# Searching crystals that contain indium for a target volume per atom

Target: a volume per atom of 30.19 Å³, within 0.60 Å³. Candidates: 11 crystals that contain indium. Method: rVV10 in the unnamed code, one candidate per run. The table lists the known mean atomic mass of each candidate.

\begin{tabular}{lrr}
\hline
candidate & structure & mean atomic mass (u) \\
\hline
InAgTcCl6 & R3 & 59.15 \\
InPbAsI2 & P-6m2 & 130.15 \\
InGe2SbS5 & P3m1 & 60.24 \\
InTe & P-6m2 & 121.21 \\
MgIn2O4 & spinel & 45.42 \\
InGe2BiS5 & P3m1 & 69.93 \\
GaInS2 & P6\_3mc & 62.17 \\
In2BrN & P-6m2 & 80.89 \\
In2TeSe & P1 & 109.05 \\
InBiI2Br4 & P1 & 112.15 \\
In4TeSeS2 & P3m1 & 91.25 \\
\hline
\end{tabular}

Earlier results for crystals that contain indium show that a higher mean atomic mass mostly goes with a larger volume per atom. This guides the choice. The first candidate is InGe2BiS5, with a volume per atom of 23.48 Å³. The value falls short of the target, which points to a higher mean atomic mass. In2BrN, with 80.89 u, gives 26.61 Å³. Linear estimate: a mean atomic mass of about 93.43 u. Nearest remaining candidate: In4TeSeS2, at 91.25 u, giving 30.41 Å³. The search ends here. This crystal meets the target of 30.19 Å³.